We searched for the strain along [100] under uniaxial stress that brings the uniaxial stress of Si2GeSnO8 (C2) to 0.3 GPa within 0.1 GPa, calculating each setting with PBE in GPAW. The available runs are restricted to -2, -1, +1 and +2 %, and intermediate settings were not computed.

At -1 %, the starting point, the result is -0.3 GPa. Given that more stretching needs more tensile stress, a value that is too low points toward +2 %, and the run there gave 0.6 GPa.

A straight line through the last two runs reaches the target at about +1.0 %. The nearest available setting is +1 %, which gives 0.3 GPa. The target, 0.3 GPa, is thus reached within the tolerance after three runs, and the search ends.

All of these runs are collected in the following table in the order in which they were carried out.

```
strain (%)  uniaxial stress (GPa)
-1                           -0.3
2                             0.6
1                             0.3
```